For SrAl2SnO6 (I-42m), we want a lattice parameter a of 5.2922 Å (within 0.0040 Å) and ask which pressure gives it. Calculations with rigid-ion Morse in LAMMPS 22 Jul 2025 were used to find out. The calculations could be done at 0, 2, 4 and 6 GPa only.

At 0 GPa, the result is 5.3222 Å. So far the value is too high. We know that pressure usually shortens the lattice parameters, so the next step was 4 GPa, which gave 5.2662 Å. The linear estimate from the last two runs is about 2.1 GPa. We used 2 GPa, the nearest available setting, which gives 5.2930 Å. That is within the tolerance, so the search stops here.